Finding the share of W replaced by Mo at which W3Si5Ge (Cm) reaches a target volume per atom

For W3Si5Ge (Cm), we look for the share of W replaced by Mo that gives a volume per atom of 13.56 Å³ within 0.01 Å³. Each run is a calculation with PBEsol in GPAW 26.7.0. Each run must use one of the following settings: 0, 33.3, 66.7 and 100 %.

Starting at 66.7 %, the value comes out as 13.59 Å³. This is too high. Since a single run does not show in which direction to proceed, a second run is made at 100 %. It gives 13.56 Å³. This result lies within the tolerance of the target, and the search ends here.